**Finding the share of In replaced by Al at which InN (zinc blende) reaches a target maximum zone-centre vibration frequency**

We sought the share of In replaced by Al at which the maximum zone-centre vibration frequency of InN (zinc blende) reaches 532.87 cm⁻¹, within 8.00 cm⁻¹, using PBE calculations in Quantum ESPRESSO. Only the settings 0, 25, 50, 75 and 100 % are accessible in the present set of runs.

We started at 50 %, which gives 636.39 cm⁻¹.

The value exceeds the target, and with a single run the direction is unknown. At 0 %, a second calculation gives 536.18 cm⁻¹. The result agrees with the target of 532.87 cm⁻¹ within the tolerance, so the search stopped here.